### Screening crystals of space group Im-3m for a target Young's modulus

This search covers 9 crystals of space group Im-3m and targets a Young's modulus of 273 GPa within 10 GPa. The Young's modulus is calculated for each candidate in turn, with PET-OMAD-S in UPET. The table below lists the mean nearest-neighbour distance for every candidate, taken from earlier calculations.

```
candidate	mean nearest-neighbour distance (Å)
LiSc3Pd4	2.776
AlRu4Si3	2.526
Y4Cu3Ir	2.951
K3W4O12	2.072
Al4CoRu3	2.548
Mg4AgAu3	2.822
Mg4TlAg3	2.906
RuOs3Si4	2.537
Y3ScCu4	2.922
```

We are guided by a trend from earlier results for crystals of space group Im-3m: a larger mean nearest-neighbour distance mostly comes with a lower Young's modulus.

The first result, for Mg4TlAg3, is 57 GPa. The value is too low, and AlRu4Si3, having a smaller mean nearest-neighbour distance of 2.526 Å, is therefore examined. It gives 294 GPa. The last two results point, on a straight line, to a mean nearest-neighbour distance of about 2.560 Å. The nearest remaining crystal is Al4CoRu3, with 2.548 Å, giving 276 GPa. This is the crystal we were after, which completes the search.